Among 9 crystals that contain rubidium, we look for one with a band gap on the k-point mesh of 5.5 eV within 0.2 eV, calculating candidates one at a time with PBE+U in VASP 6.6.1. Gaps under 0.1 eV are given as zero. Earlier calculations give the following values of formation energy for the candidates.

```
candidate,formation energy (eV/atom)
RbCoAs3O9 (P1),-1.71
CsRb2Ni2F7 (I4/mmm),-2.67
RbNiF3 (P6_3/mmc),-2.65
RbTaCr3O9 (Pmn2_1),-2.36
RbMnB3F12 (Cm),-3.20
Rb2Mn3O4 (C2/c),-1.79
RbLi2FeO3 (Cmcm),-1.81
RbNaCrO3 (Cmcm),-1.97
RbK2V3O8 (P-3m1),-2.44
```

Earlier results for crystals that contain rubidium show that those with a higher formation energy mostly have a smaller band gap on the k-point mesh, which guides the choice.

1. For the first candidate, Rb2Mn3O4, the band gap on the k-point mesh is 1.2 eV.
2. This is too low, so a crystal with a lower formation energy follows: RbNiF3 (-2.65 eV/atom), which gives 5.6 eV.

This result is within tolerance of the target, so this is the crystal sought.